### The biaxial strain in the (001) plane at which GeN2 (Pa-3) attains a given volume per atom

The task is to find the biaxial strain in the (001) plane that brings the volume per atom of GeN2 (Pa-3) to 8.697 Å³, within 0.010 Å³, with r2SCAN calculations in the unnamed plane-wave code. Calculations are available only at 0, +0.5, +1 and +1.5 %.

At 0 %, the first run yields 8.532 Å³. The result is too low, and because stretching a crystal usually gives it more volume, the search moves to +0.5 %, where the value is 8.598 Å³. Continuing in the same direction, the run at +1 % gives 8.662 Å³. A linear estimate from the last two runs puts the target near +1.27 %. The closest setting available is +1.5 %, which gives 8.728 Å³. The search ends without a match. The settings +1 % and +1.5 % are neighbours whose results bracket the target of 8.697 Å³, though both miss the tolerance. The closest result is that of +1.5 %, at 8.728 Å³, and a linear estimate puts the target at about +1.27 %.